### BeBr2 (Ibam): setting the lattice parameter c by share of Br replaced by Cl

At which share of Br replaced by Cl does the lattice parameter c of BeBr2 (Ibam) reach 5.543 Å, within 0.020 Å? We answer this with rev-vdW-DF2 calculations in VASP 6.6.1. Runs are only possible at the settings 0, 25, 50, 75 and 100 %.

Starting at 75 %, the result is 5.297 Å. This falls short of the target. A run at 25 % is needed to see which way to go, and it yields 5.456 Å. This moves toward the target without reaching it. Going on to 0 % gives 5.539 Å. This matches the target of 5.543 Å within tolerance. The search stops after three runs.